Which of 15 crystals that contain aluminium has a maximum zone-centre phonon frequency without LO shift of 1051 cm⁻¹, within 30 cm⁻¹? We calculate the maximum zone-centre phonon frequency without LO shift one candidate at a time with PET-MAD-S 1.6 in UPET. The table below gives the known mean atomic mass of each candidate.

| candidate | structure | mean atomic mass (u) |
|---|---|---|
| AlIn3B2N6 | Cm | 39.8 |
| Al3B2AsN6 | P3m1 | 21.8 |
| TaAl4W | P4/mmm | 78.8 |
| AlGa4InP6 | P3m1 | 50.5 |
| Al3InSb4 | Amm2 | 85.4 |
| Al3Ga3Cu2 | P-4m2 | 52.2 |
| HfNbAl6 | C2/m | 54.2 |
| Al5PC3 | P6_3mc | 22.4 |
| Al2GaAs3 | I-4m2 | 58.1 |
| AlInBiAs | Pmm2 | 106.4 |
| AlCu2Ag | P-3m1 | 65.5 |
| Sr4VAlO8 | C2/m | 39.7 |
| AlGaAg6F12 | R-3m | 48.6 |
| AlRuN2 | R-3m | 39.0 |
| NbAlRu2 | P4/mmm | 80.5 |

Previous results for crystals that contain aluminium suggest that their maximum zone-centre phonon frequency without LO shift mostly falls as the mean atomic mass rises, being lower where the mean atomic mass is higher. This relation guided which candidates were tried. We begin with NbAlRu2, which gives 370 cm⁻¹. To raise the result, we choose a crystal with a lower mean atomic mass, Al3B2AsN6 at 21.8 u, which gives 1064 cm⁻¹. The search thus ends with this crystal as the one that was sought.